# Which of the crystals with the zinc-blende structure meets a target mean nearest-neighbour distance?

The aim is to identify, from 14 crystals with the zinc-blende structure, a crystal whose mean nearest-neighbour distance equals 2.57 Å with a tolerance of 0.02 Å. Candidates are calculated one after another with PBE+D4 in CP2K. For each candidate, the mean atomic mass is available in advance and is shown below.

```
candidate  mean atomic mass (u)
GaAs                         72
InN                          64
GaP                          50
BSb                          66
InP                          73
HgO                         108
BAs                          43
CuCl                         49
CdS                          72
AlAs                         51
GaSb                         96
BP                           21
MgTe                         76
CdSe                         96
```

Earlier results for crystals with the zinc-blende structure indicate that those with a higher mean atomic mass mostly also have a larger mean nearest-neighbour distance, and this trend guides the choice of candidates. The initial calculation, for GaP, returns a mean nearest-neighbour distance of 2.36 Å. With the value too low, a higher mean atomic mass is sought, and GaAs (72 u) is selected. It returns 2.46 Å. As this falls short of the target, a crystal with a higher mean atomic mass is chosen next: MgTe, with 76 u, which gives 2.80 Å. Since the result lies above the target, the next candidate should have a lower mean atomic mass. The choice is InP (73 u), giving 2.56 Å. Agreement with 2.57 Å is achieved within the tolerance, identifying this crystal as the one sought.